Finding the biaxial strain in the (0001) plane at which the volume per atom of Tl3AsS3 (R3m) is 25.84 Å³, within 0.03 Å³, took several PBEsol calculations in VASP 6.6.1, which I describe below. Runs are possible only at -1.6, -0.8, 0, +0.8 and +1.6 %, so that is the set of settings to choose from.

My starting point was +1.6 %, and the result there was 26.01 Å³. The value so far was too high, and since stretching a crystal usually gives it more volume, the next setting had to lie on the side that corrects this. I chose 0 %, which gave 25.67 Å³. A straight line through the last two runs reaches the target at about +0.80 %, and the nearest setting available is +0.8 %, which gave 25.84 Å³. Since this lies within the tolerance, the search was complete after three runs.